The task is to find the biaxial strain in the (10-10) plane at which Co5Ir5Ru2 (P3m1) has a volume per atom of 12.755 Å³, to within 0.030 Å³. Each run uses PBEsol in the unnamed plane-wave code. Runs can only be done at 0, +1, +2 and +3 %. Nothing in between is available.

At 0 %, the first calculation yields 12.593 Å³. So far the result is too low. It is known that stretching a crystal usually gives it more volume. This points to +2 % as the next setting, and it gives 12.937 Å³. A straight line through the two latest runs crosses the target at about +0.9 %. The run at +1 %, nearest to this, gives 12.764 Å³. This lies within the tolerance, and the search ends.

Below, the runs discussed above are listed in the sequence in which they were performed.

| strain (%) | volume per atom (Å³) |
|---|---|
| 0 | 12.593 |
| 2 | 12.937 |
| 1 | 12.764 |